Searching crystals of four elements for a wanted effective hole mass

The question is which of 16 crystals of four elements has an effective hole mass of 0.721 mₑ, within 0.070 mₑ. It is answered by calculating the effective hole mass of the candidates one by one, with LDA in SIESTA.

From earlier calculations, the minimum direct gap is already available for every candidate. These values are shown below.

```
candidate            minimum direct gap (eV)
Al2Ga5InS8 (P3m1)                        1.5
Sc3Al2InN6 (P3m1)                        1.9
MgCu2SiS4 (I-42m)                        1.9
WMoSe2S2 (P3m1)                          1.5
Li3TaNb2O9 (Cm)                          3.1
RbNaPb2F6 (P4/mmm)                       3.3
YSc2InN4 (P1)                            0.6
Ga2InAs2P (Imm2)                         0.3
Al5Sb2As2P (R3m)                         0.6
ZnCd3Te3Se (R3m)                         0.4
Al2Ga2InP5 (Cm)                          1.7
Y2AlInN4 (P3m1)                          1.3
Zn2Al3InO8 (R-3m)                        3.2
Ga3In3WO12 (R3)                          2.4
Ti4PdPt3Ge4 (P-43m)                      0.9
InBi2SbS6 (R3m)                          0.4
```

The choice of candidates can be guided by earlier results for crystals of four elements. In those, the effective hole mass was mostly larger when the minimum direct gap was larger.

1. A value of 1.808 mₑ is obtained for Y2AlInN4, the first candidate.
2. This result is too high, so a crystal with a smaller minimum direct gap is chosen next: Ga2InAs2P, whose minimum direct gap is 0.3 eV. It gives 0.061 mₑ.
3. The value is too low. The next candidate is therefore Ti4PdPt3Ge4, whose minimum direct gap of 0.9 eV is larger, and 0.690 mₑ is found for it.

The target, 0.721 mₑ, is met within the tolerance, so the search ends with this crystal after three runs.